Using HSE06 in VASP 6.6.1, we searched for the biaxial strain in the (0001) plane at which SiO2 (P3_121) has a band gap of 7.46 eV, within 0.01 eV. Structural relaxation had been done with PBE before these calculations. Only -1.5, -1, -0.5 and 0 % are available as settings for the runs.

The run at 0 % gives 7.43 eV. Since the first run used an extreme setting and came out too low, the search could only continue in one direction. -0.5 % was next and gave 7.46 eV. This is within the tolerance, and the search ends.